## Finding the strain along [1-100] under uniaxial stress that gives Ga2InN3 (P3m1) a target uniaxial stress

For Ga2InN3 (P3m1), the strain along [1-100] under uniaxial stress is varied until the uniaxial stress reaches -5.0 GPa within 0.5 GPa. Each run is a MACE-MPA-0 calculation in MACE 0.3.16. At present, the runs are limited to -2.4, -1.2, +1.2 and +2.4 %.

First, at +1.2 %: 2.2 GPa. It is known that more stretching needs more tensile stress. With the current value too high, the next setting is -1.2 %, and it gives -2.3 GPa. The last two runs, joined by a straight line, point to about -2.6 %. The nearest setting available is -2.4 %, and it gives -4.8 GPa. That result is close enough to -5.0 GPa, and the search stops after three runs.